Goal: find the biaxial strain in the (001) plane at which the volume per atom of Rb2CrF6 (Fm-3m) reaches 17.318 Å³, within 0.020 Å³. Calculations with PBEsol in VASP. Only 0, +1, +2 and +3 % are open for calculation.

At 0 % the result is 16.872 Å³. As stretching a crystal usually gives it more volume, a value that is too low calls for a step toward +2 %. That run gives 17.172 Å³. The last two runs put the target at about +3.0 % on a straight line. The closest setting, +3 %, gives 17.325 Å³. This is within tolerance of the target, so the search ends.